## Finding the pressure that gives TaNbC2 (P-6m2) the desired density

The search described below seeks the pressure at which TaNbC2 (P-6m2) has a density of 11.20 g/cm³, within 0.03 g/cm³, with every run done with r2SCAN in GPAW 26.7.0. Runs are available at 0, 5, 10 and 20 GPa and at no other settings, which means the setting in question can only be one of these.

A first calculation at 0 GPa yields 11.10 g/cm³. It is known that pressure raises the density. With the current value too low, this pointed the search toward 10 GPa, and the run there gave 11.44 g/cm³. From a straight line through the last two runs, the target should be reached at about 2.9 GPa. The next run is therefore made at 5 GPa, the nearest setting available, and gives 11.27 g/cm³. The search ended without a setting inside the tolerance. Between the neighbouring settings 0 GPa and 5 GPa, the results bracket 11.20 g/cm³, yet both miss it by too much. The closest is 5 GPa with 11.27 g/cm³, while linear interpolation places the target near 2.9 GPa.